The target is a density of 15.06 g/cm³, with a tolerance of 0.30 g/cm³, and the candidates are 12 crystals that contain tantalum. Their density is calculated one by one with PBE in the unnamed plane-wave code.

Each candidate's mean atomic mass is known from the outset and is listed below.

```
candidate,structure,mean atomic mass (u)
LuTa2Ag,P4/nmm,161.2
Ta2N,I4/mmm,125.3
TaHg,P-3m1,190.8
Ta2H3,P4/mmm,73.0
TaPt2Ge3,P-4m2,131.5
Ta4O,P-43m,148.0
Ta2Sn,I4/mmm,160.2
NaTaO,P4/mmm,73.3
TaRh3N4,Pm-3m,68.2
TaO,Pnna,98.5
Ta4H3,P6/mmm,103.8
Y3TaF2,P-62m,80.9
```

The choice was guided by a trend seen in earlier results for crystals that contain tantalum, namely that a higher mean atomic mass mostly comes with a higher density.

1. The first calculation is made for TaPt2Ge3 and gives 11.52 g/cm³.
2. As this is below the target, the next candidate is TaHg, whose mean atomic mass of 190.8 u is higher. Its calculation yields 15.14 g/cm³.

This value meets the target within the tolerance, so this crystal is the one being looked for.